## Identifying, among crystals of space group Fmmm that contain tungsten, a crystal with a specified maximum zone-centre phonon frequency without LO shift

Among 13 crystals of space group Fmmm that contain tungsten, a crystal is sought with a maximum zone-centre phonon frequency without LO shift of 189 cm⁻¹, within a tolerance of 9 cm⁻¹. The maximum zone-centre phonon frequency without LO shift of each candidate is calculated in turn with PET-OMat-S, using UPET.

The candidates, together with their volumes per atom from earlier calculations, are listed below.

```
candidate,volume per atom (Å³)
NbW6,16.42
W5Mo2,16.07
W6Mo,16.12
NbW4,16.53
AgW4,16.43
WMo6,15.85
Ta6W,17.91
TaW4,16.51
Ta2WMo2,16.78
Ti2W5,16.20
W2MoSi6,13.64
TaW2Si6,14.04
W4Mo3,16.01
```

In earlier results for crystals of space group Fmmm that contain tungsten, the volume per atom and the maximum zone-centre phonon frequency without LO shift mostly move in opposite directions, those with a larger volume per atom having a lower maximum zone-centre phonon frequency without LO shift. This serves as a guide to the choice.

For W4Mo3, the first candidate, the calculation yields 236 cm⁻¹.

Being too high, this value points to a crystal with a larger volume per atom. Ta2WMo2, with 16.78 Å³, is calculated next and gives 231 cm⁻¹.

This result is too high, so a crystal with a larger volume per atom is taken next: Ta6W, with a volume per atom of 17.91 Å³. It gives 161 cm⁻¹.

On the basis of the results obtained so far and the criterion that guided the search, the desired crystal would be expected to have a volume per atom between 16.78 Å³ and 17.91 Å³. None of the remaining candidates falls within this interval, and the search therefore ends without a match. The closest result was that of Ta6W, at 161 cm⁻¹.